# Finding the biaxial strain in the (001) plane that gives MgHgPb2As4 (I-4) the wanted volume per atom

For MgHgPb2As4 (I-4), we look for the biaxial strain in the (001) plane at which the volume per atom comes to 29.903 Å³, allowing 0.020 Å³ either way. We use r2SCAN in VASP 6.6.1 for each calculation. One practical point before we go on: calculations can be done only at -0.5, 0, +0.5 and +1 %.

The first run, at 0 %, gives 29.671 Å³. The value so far is too low. Since stretching a crystal usually gives it more volume, the next run uses +0.5 %, and it gives 29.782 Å³. A linear estimate based on the last two runs points to about +1.05 %. At +1 %, the nearest available setting, the result is 29.896 Å³. We have hit the target of 29.903 Å³ closely enough, so no more runs are needed. In total the search took three runs.